For BaInP (I4_1md), the lattice parameter c should be 14.964 Å, within 0.020 Å. Which pressure gives this? PBEsol calculations in VASP 6.6.1 are used to find out. The choice of setting is limited to 0, 1.5, 3 and 4.5 GPa.

We begin at 0 GPa and get 15.061 Å. The value so far is too high. We know that pressure usually shortens the lattice parameters. So the next setting is 1.5 GPa. It gives 14.952 Å.

This is within the tolerance of the target value. We stop here after two runs. Interpolation between the runs puts exactly 14.964 Å at about 1.33 GPa.